Among 9 crystals that contain molybdenum, we look for one with a volume per atom of 8.23 Å³ within 0.30 Å³. LDA calculations in VASP 6.6.1 handle one candidate after the other. The following table gives the known mean atomic mass for all candidates.

```
candidate  structure  mean atomic mass (u)
WMo             Cmmm                139.90
MoN2             R3m                 41.32
Mo2C       CdI2 type                 67.97
TiMoB4        P6/mmm                 31.18
Mo2C          rutile                 67.97
MoSi2         I4/mmm                 50.71
OsMo         WC type                143.09
MoS2        P6_3/mmc                 53.36
MoN2          P4/mbm                 41.32
```

In earlier results, crystals that contain molybdenum whose mean atomic mass is higher mostly show a volume per atom that is larger. The choice of candidates relies on this.

1. First, we calculate OsMo and obtain 14.39 Å³.
2. That is too high, so the next candidate has a lower mean atomic mass: MoS2, at 53.36 u. It gives 17.00 Å³.
3. The result for MoS2 moves away from the target, against the rule of thumb, so the mean atomic mass is not all that counts. Since the value is too high, we move to a lower mean atomic mass and calculate TiMoB4 (31.18 u), which yields 8.30 Å³.

The result falls within the tolerance of the target, so this crystal is the one sought, found after three runs.